The question addressed here is what biaxial strain in the (010) plane gives WMo3Te6S2 (Imm2) a volume per atom of 23.90 Å³, allowing a deviation of 0.03 Å³. It is answered by calculations with rev-vdW-DF2 in VASP. The available settings are limited to 0, +0.5, +1 and +1.5 %.

A first calculation at 0 % gives a value of 23.75 Å³. So far the value is too low. It is known that stretching a crystal usually gives it more volume. The search therefore continues with +1 %, and the result is 24.10 Å³. According to a straight line through the last two values, the target should be met at roughly +0.43 %. The run at +0.5 %, the nearest setting available, gives 23.92 Å³. As this lies within the tolerance around the target value, 23.90 Å³, the search stops here after three runs.